# The phonon-limited electron mobility at 300 K in the strained plane of SiC (zinc blende) as a function of biaxial strain in the (111) plane

For SiC (zinc blende), we search for the biaxial strain in the (111) plane that gives a phonon-limited electron mobility at 300 K in the strained plane of 2100.29 cm²/(V s) within 9.00 cm²/(V s). The runs use r2SCAN in VASP. The mobility also draws on other calculations: HSE06 bands from VASP, and GGA electron–phonon couplings from Quantum ESPRESSO. Calculations are available only at -0.5, 0, +0.5 and +1 %.

At 0 %, the result is 2158.18 cm²/(V s). Too high so far. With one run, the way is unclear. We test +0.5 %, which gives 2103.43 cm²/(V s). The result lies within the tolerance. The search ends after two runs.